Selecting from crystals that contain iron by net spin moment per atom

The question is which of 10 crystals that contain iron has a net spin moment per atom of 1.78 μB to within 0.04 μB. The net spin moment per atom is obtained candidate by candidate from r2SCAN calculations in the unnamed plane-wave code. The calculations use crystal structures that had already been relaxed with another method, LDA. The following table gives the density of states near the Fermi level of every candidate, as found in earlier calculations.

```json
[
  {"candidate": "Mn2FeCo", "structure": "Pmmm", "DOS within 0.2 eV of the Fermi level (states/eV per atom)": 0.49},
  {"candidate": "FeCo5Pd2", "structure": "P3m1", "DOS within 0.2 eV of the Fermi level (states/eV per atom)": 0.84},
  {"candidate": "FeNi", "structure": "CsCl type", "DOS within 0.2 eV of the Fermi level (states/eV per atom)": 1.20},
  {"candidate": "BiFeO3", "structure": "R3c", "DOS within 0.2 eV of the Fermi level (states/eV per atom)": 0.38},
  {"candidate": "Fe3CoNiPt", "structure": "P3m1", "DOS within 0.2 eV of the Fermi level (states/eV per atom)": 0.59},
  {"candidate": "Mn2FeCoB4", "structure": "Pm", "DOS within 0.2 eV of the Fermi level (states/eV per atom)": 0.40},
  {"candidate": "Fe3NiPdPt", "structure": "P3m1", "DOS within 0.2 eV of the Fermi level (states/eV per atom)": 0.61},
  {"candidate": "FeCo2Pt", "structure": "C2/m", "DOS within 0.2 eV of the Fermi level (states/eV per atom)": 0.82},
  {"candidate": "Fe3CoB2", "structure": "Fmm2", "DOS within 0.2 eV of the Fermi level (states/eV per atom)": 0.57},
  {"candidate": "Fe2Co3Ni3", "structure": "P-4m2", "DOS within 0.2 eV of the Fermi level (states/eV per atom)": 0.59}
]
```

Since earlier results for crystals that contain iron show that a higher density of states near the Fermi level mostly comes with a larger net spin moment per atom, we choose the next candidate with this in mind.

The first candidate is Mn2FeCoB4, whose net spin moment per atom comes out at 0.68 μB.

The value is too low. A higher density of states near the Fermi level should help, so we take FeNi, whose density of states near the Fermi level is 1.20 states/eV per atom, and obtain 1.84 μB.

That is too high, so the next candidate should have a lower density of states near the Fermi level: FeCo5Pd2, with 0.84 states/eV per atom, which gives 1.54 μB.

After three runs, the search stops without finding the crystal it was meant to find. The rule behind the search and the values obtained so far place the wanted density of states near the Fermi level between 0.84 states/eV per atom and 1.20 states/eV per atom, but no remaining candidate has a density of states near the Fermi level in that range. Of the crystals computed, FeNi came closest, with 1.84 μB.